This memo tracks a search on NbS (WC type). The share of S replaced by Se is varied until the lattice parameter c is 3.4002 Å within 0.0080 Å. All runs use r2SCAN in the unnamed plane-wave code. Runs are possible at 0, 25, 50, 75 and 100 % only.

Run 1 at 25 % gives 3.3571 Å.

The result falls short. A second setting is needed to see the slope. At 50 % we get 3.3963 Å.

The target was 3.4002 Å. This result is within the tolerance, so the search stops.